**Search among crystals of space group C2/m for a set Debye temperature**

Using SevenNet 0.13.0 with SevenNet-0, candidates among 13 crystals of space group C2/m are calculated one by one until one has a Debye temperature of 788.57 K, within 20.00 K. From previous calculations, the volume per atom of each candidate is listed below.

```
candidate,volume per atom (Å³)
Sr2ZrHfO6,14.15
Cs2AgAuO2,31.85
MnFe6,11.19
YScSi2O7,12.55
Al4GeO8,10.20
Zr2Nb3N5,11.58
ScGaO3,12.16
Mn2NiIr,11.56
Ba2Cu3AgO4,17.73
Co2NiRuSi8,13.56
YInN2,13.99
BaSrO4,20.00
Ti2SiGeO8,9.78
```

Among crystals of space group C2/m, a larger volume per atom mostly goes with a lower Debye temperature, according to earlier results. The choice follows this.

The first calculation, for Sr2ZrHfO6, gives 493.45 K. The result is below target. Next comes Ti2SiGeO8, whose volume per atom is smaller at 9.78 Å³, and it gives 792.52 K. Match found. The search ends with this crystal.